### Share of Ga replaced by Al required for a target volume per atom in Ga4GeSb2Te (I-42m)

Calculations with r2SCAN in the unnamed code determine the share of Ga replaced by Al at which the volume per atom of Ga4GeSb2Te (I-42m) comes to 27.711 Å³, within 0.020 Å³. Runs are available only at 0, 25, 50, 75 and 100 %.

A first calculation at 25 % yields 27.837 Å³. Too high, but the direction is not yet known, so the next run is at 75 %. It gives 28.056 Å³.

Going the other way, to 0 %, gives 27.697 Å³, since the last step was in the wrong direction. The value is close enough to the target, so no further run is needed. The search took three runs. The runs, interpolated, put exactly 27.711 Å³ at about 2.5 %.

All runs are listed below in the order in which they were carried out.

```
share replaced (%)  volume per atom (Å³)
25                                27.837
75                                28.056
0                                 27.697
```